Among 12 films with (010) faces, we look for one with an electron affinity of 4.79 eV within 0.10 eV. PW91 calculations in SIESTA handle one candidate after the other. A prior relaxation with PBE provides the crystal structures for these calculations. The table below shows the band gap of each candidate, as found in earlier calculations.

| candidate | crystal structure | film | band gap (eV) |
|---|---|---|---|
| Si4GeSn(010) | Imm2 | 6.1 Å, H-capped | 1.127 |
| Al3Ga2Sb3As2(010) | Cm | 8.5 Å | 0.961 |
| Sc2Se3(010) | Pnma | 3.8 Å | 2.137 |
| Ge2SnTe2Se(010) | Cm | 6.3 Å | 0.830 |
| Ti2N2O(010) | Cmc2_1 | 6.1 Å | 2.094 |
| Ba6SiGeI4(010) | Fdd2 | 3.6 Å | 0.911 |
| BaAu2PbO4(010) | C2/m | 7.6 Å | 0.210 |
| Si3Ge4Sn2C(010) | Cm | 3.9 Å | 0.678 |
| HfVO4(010) | Pc | 4.9 Å | 0.273 |
| GeSnO4(010) | Cmmm | 13.3 Å | 0.722 |
| CoP2(010) | P2_1/c | 5.5 Å | 0.370 |
| AlGa2As3(010) | Imm2 | 6.1 Å | 0.391 |

The search draws on a trend from earlier results: films with (010) faces with a larger band gap mostly have a smaller electron affinity.

HfVO4(010) comes first and gives an electron affinity of 4.90 eV. Since the value is too high, we move to a larger band gap and calculate CoP2(010) (0.370 eV), which yields 4.83 eV. This is the crystal the search looks for, so the search stops.